### Candidate search by minimum direct gap across crystals of two elements

To find which of 12 crystals of two elements reaches a minimum direct gap of 3.5 eV (within 0.2 eV), candidates were run one by one with AM05 in VASP.

The mean atomic mass of every candidate is already known and is listed below.

```
candidate,structure,mean atomic mass (u)
Ga2O3,R-3,37
SnO2,rutile,50
RuP2,Pnnm,54
GeO2,P4_12_12,35
SiGe,P-6m2,50
BaTe3,P-42_1m,130
Al2O3,R-3,20
TlCl,rock salt,120
Si5Ge3,Cmm2,45
BaO2,Pnma,56
BeS,zinc blende,21
WO3,P4/nmm,58
```

For crystals of two elements, earlier results link a higher mean atomic mass to a smaller minimum direct gap in most cases. The choice of candidates follows that trend. RuP2 was calculated first and gives 1.0 eV. Too low. Moving to a lower mean atomic mass, the next candidate is Al2O3 (20 u), which gives 5.9 eV. The next choice follows a straight line through the last two results, which reaches the target at a mean atomic mass near 37 u. Nearest remaining is Ga2O3 (37 u), with 3.0 eV. A straight line through the last two results puts the target at a mean atomic mass of about 34 u. Of the remaining candidates, GeO2 comes nearest (35 u), and it gives 3.5 eV. Since this crystal fits, the search stops after four runs.